**Searching over strain along [11-20] under uniaxial stress for a target volume per atom in ZrW2MoN4 (P3m1)**

The aim here is to find the strain along [11-20] under uniaxial stress that gives ZrW2MoN4 (P3m1) a volume per atom of 10.73 Å³, within 0.01 Å³. I ran the calculations with r2SCAN in VASP. The available settings are 0, +1, +2 and +3 %. No runs are possible between or beyond these values.

The search began at 0 %, with a result of 10.56 Å³. At this point the result was too low. It is known that stretching a crystal usually gives it more volume, and that told me which side to search on. The next setting was +2 %, with a result of 10.67 Å³. Drawing a straight line through the last two results, I expected the target near +3.1 %. The closest setting I could use was +3 %, which gave 10.72 Å³. Since this lies within the tolerance, no further runs were needed. The search took three runs in total.

I collect all the runs from this section in the following table, in the order in which they were made.

| strain (%) | volume per atom (Å³) |
|---|---|
| 0 | 10.56 |
| 2 | 10.67 |
| 3 | 10.72 |